The biaxial strain in the (110) plane at which HfN (rock salt) attains a density of 14.7 g/cm³, within 0.1 g/cm³, is sought through calculations with PBEsol in the unnamed code. Values exist only at -3.6, -2.4, -1.2 and 0 %, with no intermediate settings.

The first run, at 0 %, gives 14.0 g/cm³.
With the current value too low, the search moves to -1.2 %, because stretching a crystal usually lowers its density. This setting gives 14.2 g/cm³.
A linear estimate places the target at about -4.2 %. The run at the nearest setting, -3.6 %, yields 14.7 g/cm³.
This is within the tolerance of the target, and the search ends.